At what share of Pt replaced by Ni does TiPtGe (half-Heusler) attain a Debye temperature of 501.4 K, to within 8.0 K? Calculations with HSE06 in the unnamed plane-wave code are used to answer this. Within this study, a crystal can be evaluated at 0, 25, 50, 75 and 100 % only.

The initial setting is 0 %. This gives 345.2 K. The first run used the extreme setting, and the value it gave is too low. Only settings on one side of the range remain, so 25 % is tried next. It gives 373.3 K. The previous step went the right way without going far enough. A run at 50 %, beyond it, yields 406.5 K.

Although the change was in the right direction, the target was not reached. Continuing to 75 % yields 447.7 K. The last step brought the value closer but fell short, so the setting is advanced to 100 %. The result is 506.4 K. With this result inside the tolerance, the search is complete after five runs.

The table that follows lists each of the runs described above, ordered as they were performed.

| share replaced (%) | elastic Debye temperature (K) |
|---|---|
| 0 | 345.2 |
| 25 | 373.3 |
| 50 | 406.5 |
| 75 | 447.7 |
| 100 | 506.4 |